**Finding the biaxial strain in the (010) plane that gives AlIn2SbAs2 (Imm2) the wanted mean nearest-neighbour distance**

What we want is the biaxial strain in the (010) plane at which AlIn2SbAs2 (Imm2) has a mean nearest-neighbour distance of 2.569 Å, give or take 0.003 Å. To find it, we run PBEsol calculations in VASP. Our options for the calculation are -2.4, -1.2, 0, +1.2 and +2.4 %. Any answer has to be one of these.

Starting with 0 %, the result is 2.600 Å. With the value too high, and given that stretching a crystal usually moves its atoms apart, the next setting to try is -1.2 %. It gives 2.585 Å.

A linear estimate from the last two runs points to about -2.5 %. Taking the nearest available setting, -2.4 %, we get 2.570 Å. So we are within the tolerance of the target and can stop here.